At what strain along [1-100] under uniaxial stress is the basal-plane lattice thermal conductivity at 300 K of AlN (wurtzite) equal to 264 W/(m K), within 3 W/(m K)? We answer with PET-MAD-S 1.6 runs in UPET. We may compute the crystal at -3, -1.5, 0, +1.5 and +3 % and at no other setting.

A first run at 0 % yields 285 W/(m K).

One run above the target fixes no direction, so a second is made at +3 %, giving 249 W/(m K).

A linear estimate gives about +1.8 %. The nearest setting that can be run is +1.5 %. It gives 263 W/(m K).

This matches 264 W/(m K) within the tolerance, which ends the search.